The target is a mean nearest-neighbour distance of 2.644 Å for TiSnSe4 (P-3m1), with an accepted deviation of 0.001 Å. The required biaxial strain in the (0001) plane is found from a series of PBE+D3(BJ) calculations in GPAW. Runs are possible at the following settings only: 0, +0.5, +1 and +1.5 %.

Starting at 0 %, the first result is 2.636 Å. The value obtained so far is too low. Since stretching a crystal usually moves its atoms apart, the next run is made with +0.5 %, which gives 2.640 Å.

A straight line through the last two runs reaches the target at about +1.00 %. The nearest available setting, +1 %, is used next and gives 2.644 Å. This is within the tolerance around the target of 2.644 Å, and the search is ended after three runs.

The runs are summarized in the following table in chronological order.

| strain (%) | mean nearest-neighbour distance (Å) |
|---|---|
| 0 | 2.636 |
| 0.5 | 2.640 |
| 1 | 2.644 |